Search over biaxial strain in the (001) plane for a chosen minimum direct gap of MgF2 (rutile)

The minimum direct gap of MgF2 (rutile) depends on the biaxial strain in the (001) plane. The aim is a value of 7.017 eV, within 0.010 eV. The runs use PBE in FLEUR. Calculations are available only at -2, -1, 0, +1 and +2 %.

A first calculation at 0 % yields 6.874 eV. This is below the target. A second point is needed to see the trend. At +2 % the value is 6.730 eV. The last two runs define a straight line. It meets the target at about -2.0 %. The next run is at -2 %, the nearest available setting, and gives 7.015 eV. The target of 7.017 eV is reached within the tolerance. The search ends after three runs.

The table below lists all runs described above, in the order in which they were made.

```json
[
  {"strain (%)": 0, "minimum direct gap (eV)": 6.874},
  {"strain (%)": 2, "minimum direct gap (eV)": 6.730},
  {"strain (%)": -2, "minimum direct gap (eV)": 7.015}
]
```